### Finding the share of Li replaced by Na that gives Li2Se (antifluorite) a specified density

At which share of Li replaced by Na does the density of Li2Se (antifluorite) come to 2.679 g/cm³, within 0.002 g/cm³? Calculations with PBEsol, carried out in GPAW, are used to answer this. Calculations can be carried out only at the following settings: 0, 12.5, 50, 87.5 and 100 %.

A first run is made at 50 %. It gives 2.719 g/cm³.
The value is too high, but the direction in which to move is not yet known. A second run is therefore made at 87.5 %, giving 2.686 g/cm³.
A linear estimate from the last two results places the target at about 95 %. The closest setting available, 100 %, gives 2.674 g/cm³.
The search ends without a setting that reaches 2.679 g/cm³ within the tolerance. Between the neighbouring settings 87.5 % and 100 % the target is crossed, but neither result is close enough. Of the two, 100 % comes closest with 2.674 g/cm³. Interpolating linearly gives about 95 %.